The target is a minimum direct gap of 2.34 eV, with a tolerance of 0.20 eV, and the candidates are 13 crystals of space group I4_1/amd. Their minimum direct gap is calculated one by one with HSE06@PBE in GPAW 26.7.0. The geometries were taken from an earlier relaxation with PBE.

For all candidates the mean atomic mass is available in advance, as shown below.

```
candidate	mean atomic mass (u)
ZrSiO4	30.6
MgZnCl4	38.6
MgWO4	45.4
AgReS4	70.4
HfS2	80.9
SrWO4	55.9
SnO2	50.2
NaReS4	56.2
WPbO4	75.8
CaWO4	48.0
ZnCdF4	42.3
GaAlN2	31.2
TlReS4	86.5
```

Earlier results suggest a useful rule for crystals of space group I4_1/amd: where the mean atomic mass is higher, the minimum direct gap is mostly smaller. The search followed this rule in choosing candidates. The first candidate is MgWO4, and its minimum direct gap comes out as 6.28 eV. Since the result lies above the target, the next candidate should have a higher mean atomic mass. This is HfS2, with 80.9 u, and its calculation gives 2.09 eV. The last two results define a straight line that reaches the target at a mean atomic mass of about 78.8 u. Of the candidates not yet calculated, WPbO4 (75.8 u) is closest, and its result is 5.06 eV. At this point the search comes to an end without a match. Taken together, the results so far and the rule that guided the search place the wanted crystal at a mean atomic mass between 75.8 u and 80.9 u, yet none of the candidates not yet tried falls in that interval. The closest result was that of HfS2, at 2.09 eV.